Among 13 crystals that contain nitrogen, we look for an effective hole mass of 2.176 mₑ, within 0.070 mₑ. Calculations with PBEsol in CP2K 2026.2 test the candidates one after another.

Below is the band gap of each candidate, taken from earlier calculations.

```
candidate          band gap (eV)
Sc4AlGaN6 (C2/m)             0.6
AgPN2 (I-42d)                1.9
ScInN2 (R-3m)                1.8
Si5PbN8 (R-3m)               1.2
Sc3Al2N5 (C2/m)              0.5
AlGa3B2N6 (Cm)               2.8
Al3Ga3As5N (P31m)            0.5
YScGaN3 (P3m1)               0.7
Y3Ga2InN6 (Cm)               1.2
Ge3Sn3N8 (R-3m)              0.5
Si2N2O (Cmc2_1)              5.6
YSc2InN4 (P2/m)              0.7
Sc4GaInN6 (Cm)               1.1
```

We can use a trend here. Earlier results for crystals that contain nitrogen show that the effective hole mass is mostly larger where the band gap is larger. This points to the next candidate. The first candidate is YScGaN3. Its effective hole mass comes out at 0.614 mₑ. Too low. We move to a larger band gap and pick Si2N2O (5.6 eV). The result is 2.350 mₑ. Too high. We move to a smaller band gap and pick AlGa3B2N6 (2.8 eV). The result is 0.651 mₑ. After three runs, no match has turned up. The guiding rule, together with these results, places the wanted band gap between 2.8 eV and 5.6 eV. No candidate left to try lies inside that window. Of all the crystals computed, Si2N2O came nearest, with 2.350 mₑ.